The question here is the strain along [1-100] under uniaxial stress at which AlGaO3 (R3c) attains a volume per atom of 9.272 Å³, within 0.004 Å³, and it is answered by calculations with MACE-MPA-0 in MACE. Runs could be performed at -1, -0.5, 0, +0.5 and +1 % and at no other settings.

The search begins at 0 %, which gives 9.312 Å³. The value so far was too high. Since stretching a crystal usually gives it more volume, the next run moved to −1 %, which gave 9.272 Å³. The target is reached at −1 %, which gives 9.272 Å³.